The aim was to find the isotropic strain at which the shortest interatomic distance of SnTe (rock salt) reached 3.233 Å, within 0.003 Å. This was done with PBEsol calculations in the unnamed code. Only the settings -3, -2.5, -2, -1.5, 0, +0.5, +1.5, +2, +2.5 and +3 % were available for the runs.

At −1.5 %, the first run gave 3.097 Å. Because stretching the lattice lengthens the bonds, and the value obtained so far was too low, the appropriate next setting was +2.5 %. It gave 3.223 Å. A straight line through the last two runs reached the target at about +2.82 %. The nearest available setting was +3 %, which gave 3.239 Å. For +2.5 % and +3 %, two neighbouring settings, the results enclosed the target of 3.233 Å without either coming within the tolerance. I therefore recorded +3 % as the closest, with 3.239 Å. Along a straight line between the two results, the target was reached at about +2.81 %.